This section determines the pressure required for MoN (NiAs type) to reach a density of 9.18 g/cm³ within 0.01 g/cm³. All runs were performed in VASP at the optB86b-vdW level. Calculations are available only at 0, 2.5, 5, 7.5 and 10 GPa.

Starting at 5 GPa gave 9.30 g/cm³.

As the result is too high and pressure raises the density, the search was moved accordingly. With 0 GPa, 9.18 g/cm³ was obtained.

The target of 9.18 g/cm³ is thereby met within the tolerance, and the search was stopped.